I looked for the strain along [100] under uniaxial stress at which the volume per atom of WMoO6 (P2_1) reaches 14.480 Å³, within 0.005 Å³, by calculating it with SevenNet-0 in SevenNet. Only 0, +0.75, +1.5 and +2.25 % can be used as settings.

The first run, at +1.5 %, gives 14.521 Å³. The value so far is too high. Since stretching a crystal usually gives it more volume, I moved to 0 %, which gave 14.466 Å³. Because the results at 0 % and +1.5 % lie on either side of the target, I tried +0.75 % next. This gives 14.480 Å³. This is within the tolerance of the target, so I stopped the search here.

I summarize every run from this section in the following table, in the order in which it was made.

```
strain (%),volume per atom (Å³)
1.5,14.521
0,14.466
0.75,14.480
```